Calculations with PBEsol in VASP are used to determine the pressure at which the mean nearest-neighbour distance of CoNi3Si3Ge (Pm) equals 2.269 Å, within 0.001 Å. Runs can be performed at 0, 1.5, 3 and 6 GPa, and at no other setting.

Run 1 is made at 0 GPa and gives 2.274 Å.

It is known that pressure usually brings the atoms closer together. As the value was too high, the search moved to 3 GPa, and the result was 2.265 Å.

A straight line through the last two runs reaches the target at about 1.7 GPa. The nearest available setting is 1.5 GPa, which gives 2.269 Å.

This is within the tolerance, and the search was stopped after three runs.